Search over the biaxial strain in the (010) plane for a desired strain normal to the plane of WMo3Te8 (Pmm2)

This search looks for the biaxial strain in the (010) plane that brings the strain normal to the plane of WMo3Te8 (Pmm2) to 0.53 %, with a tolerance of 0.10 %, using rVV10 calculations run in the unnamed code. The available settings for this search are -2, -1, +1 and +2 %, so the answer has to be taken from these alone.

Starting at +2 %, we obtain -1.10 %. Because a crystal that is stretched in a plane usually gets thinner across it, a result that is too low tells us which side of the range to try next. We therefore choose -1 % and obtain 0.59 %. This is within the tolerance, and the search ends with two runs in total.